### Identifying a crystal with a given effective electron mass among crystals that contain tin

Which of 10 crystals that contain tin has an effective electron mass of 0.42 mₑ (tolerance 0.02 mₑ)? Candidates are evaluated sequentially with PBE in SIESTA.

For each candidate, the band gap is available from earlier calculations and is given in the table below.

| candidate | band gap (eV) |
|---|---|
| HfSi2SnO8 (P-1) | 2.4 |
| Hf2SiSnO8 (Cmm2) | 2.6 |
| SiSnC2 (R3m) | 0.9 |
| HfSi2SnO8 (Cmmm) | 2.2 |
| BaSnF6 (R-3) | 4.6 |
| MgNb2SnO8 (Amm2) | 1.9 |
| ZrSi2SnO8 (I-4m2) | 2.3 |
| SiGe2SnO8 (Immm) | 1.4 |
| Ge2SnN4 (R3m) | 0.4 |
| HfZn4SnO8 (F-43m) | 1.0 |

Earlier results for crystals that contain tin show that a larger band gap mostly accompanies a larger effective electron mass. This trend guides the choice of candidates.

The search starts with BaSnF6: 0.71 mₑ. This is above the target, so the next candidate has a smaller band gap: Hf2SiSnO8, with a band gap of 2.6 eV. It gives 0.44 mₑ. This crystal is therefore identified as the one sought, and no further candidates are examined.